Adjusting biaxial strain in the (0001) plane to reach a target volume per atom in Mg2SiGeO6 (R3)

This section finds the biaxial strain in the (0001) plane at which the volume per atom of Mg2SiGeO6 (R3) comes to 9.168 Å³, within 0.020 Å³, using calculations with MACE-MPA-0+D3(BJ) in MACE. Calculations are available only at -3.6, -2.4, -1.2 and 0 %.

The search begins at 0 %, which gives 9.337 Å³. The value found up to this point is too high. Stretching a crystal usually gives it more volume, so the search moves to -2.4 %, where the result is 9.002 Å³. On a straight line through the last two runs, the target falls at roughly -1.2 %. The next run is therefore at -1.2 %, which gives 9.167 Å³. Since the value is now within the tolerance, no further runs are needed. The search took three runs in all.